Using optB88-vdW in VASP, we vary the biaxial strain in the (001) plane for AlPO4 (I-4) until its minimum direct gap comes to 5.775 eV, within 0.006 eV. The crystal structures were relaxed beforehand with r2SCAN. We can run the calculations at -2.25, -1.5, -0.75 and 0 %, and at no other settings.

The search begins with a run at -2.25 %, which gives 5.849 eV. Starting from an extreme setting gave a value that is too high. That leaves settings on one side only, and the next run, with -1.5 %, gives 5.812 eV. A straight line through the last two runs reaches the target at about -0.75 %. The nearest available setting is -0.75 %, which gives 5.774 eV. This result is close enough to 5.775 eV, so we stop here.